The task: find among 10 crystals that contain cadmium one whose minimum direct gap is 0.81 eV, within 0.06 eV. I worked through the candidates one at a time with LDA in GPAW 26.7.0. I used crystal structures that had already been relaxed with r2SCAN. Here is the mean atomic mass of each candidate, known in advance:

```
candidate    structure  mean atomic mass (u)
ZnCdSeS           Pmm2                 72.21
ZnCdTe2             Cm                108.25
Sc4ZnCdO8        F-43m                 34.69
Mg2Cd4Se3S3       P3m1                 69.28
Zn2CdTe3        Cmc2_1                104.33
CdTiO3          Pna2_1                 41.65
ZnCd3Se2S2          Cm                 78.08
Ga2CdO4         spinel                 45.12
Li2CdSnS4        I-42m                 46.66
Y2CdS4          spinel                 59.78
```

Earlier results for crystals that contain cadmium show that those with a higher mean atomic mass mostly have a smaller minimum direct gap, and I used this to guide my choice. The search opens with ZnCdTe2, whose minimum direct gap turns out to be 0.62 eV. Falling short of the target, I turned to a crystal with a lower mean atomic mass, Zn2CdTe3 at 104.33 u. It gives 0.83 eV. So this is the crystal the search was meant to find.